An ionisation energy of 7.285 eV, within 0.060 eV, was sought among 13 sheets that contain bromine by calculating one candidate at a time with rev-vdW-DF2 in VASP.

Earlier calculations have provided the band gap for each candidate. These values are given below.

```
candidate	form	band gap (eV)
CrCoS2Br2	2 layers	0.000
WMoBr4O4	single layer	0.975
CrGaS2Br2	single layer	0.414
AlTlBr4	2 layers	2.590
Ge2PBr	single layer	1.222
PbBrF	2 layers	2.740
InBr3	3 layers	2.422
SbBrO	single layer	1.770
Cd3Br4Cl2	2 layers	3.038
CrBr3	2 layers	1.419
CrFeBr6	single layer	0.181
InBr	2 layers	1.478
NbS2Br2	2 layers	1.477
```

Among sheets that contain bromine, a larger band gap has been found in earlier results to go mostly with a higher ionisation energy, and the choice of candidates was guided accordingly.

First, CrFeBr6 was calculated, yielding an ionisation energy of 6.547 eV. A crystal with a larger band gap was needed after this low value, and WMoBr4O4, at 0.975 eV, was calculated, giving 6.980 eV. By a linear estimate from the two latest results, the target corresponds to a band gap of about 1.534 eV. The closest remaining candidate, InBr at 1.478 eV, yielded 4.638 eV. Against the rule of thumb, InBr led away from the target. The band gap is thus not the sole factor, and further candidates were considered. A crystal with a larger band gap was needed after this low value, and PbBrF, at 2.740 eV, was calculated, giving 7.230 eV. This crystal is thus the one that was looked for, and no further candidates were calculated.